## The biaxial strain in the (001) plane at which SiGeSn2 (P-4m2) reaches a target density

To find where the density of SiGeSn2 (P-4m2) equals 4.949 g/cm³ within 0.006 g/cm³, we vary the biaxial strain in the (001) plane and calculate each setting with PBE+D3 in CP2K. We compute this quantity only at -1.5, -1, -0.5 and 0 %.

A first calculation at −0.5 % gives 4.905 g/cm³.

So far the value is too low. The known trend that stretching a crystal usually lowers its density points toward −1 %, and the run there produces 4.935 g/cm³.

We continue in the same direction to −1.5 %, because the last step did not go far enough, and obtain 4.965 g/cm³.

The search ends without a match. Setting −1 % gives the closest result, 4.935 g/cm³, while the target of 4.949 g/cm³ falls between the values for −1.5 % and −1 %. Interpolating linearly, we estimate that the target corresponds to about −1.23 %.